**Search over strain along [010] under uniaxial stress for a chosen density of MgZnF4 (Cmmm)**

Which strain along [010] under uniaxial stress brings the density of MgZnF4 (Cmmm) to 4.139 g/cm³, give or take 0.004 g/cm³? The answer comes from PET-MAD-S 1.6 calculations in UPET. At present, the runs are limited to -1.6, -0.8, 0, +0.8 and +1.6 %.

First, at 0 %: 4.101 g/cm³.

The value so far is too low. Since stretching a crystal usually lowers its density, the next run uses −1.6 %, which gives 4.142 g/cm³. With the target of 4.139 g/cm³ met within the tolerance, the search ends.